The goal is to find the pressure that gives GaB3N4 (Imm2) a lattice parameter c of 4.7068 Å, within 0.0020 Å. Calculations with PET-OMAD-S+D3(BJ) in UPET 0.3.1 are used for this. The set of possible settings is 0, 2, 4, 6 and 8 GPa, and no others can be run.

The search begins at 0 GPa. Here the result is 4.7373 Å. So far the result is too high. Since pressure usually shortens the lattice parameters, the next setting should be 4 GPa. The run with 4 GPa gives 4.7214 Å. A straight line through the last two runs reaches the target at about 7.7 GPa. The nearest available setting is 8 GPa. It gives 4.7063 Å. This value is close enough to 4.7068 Å. No further runs are needed.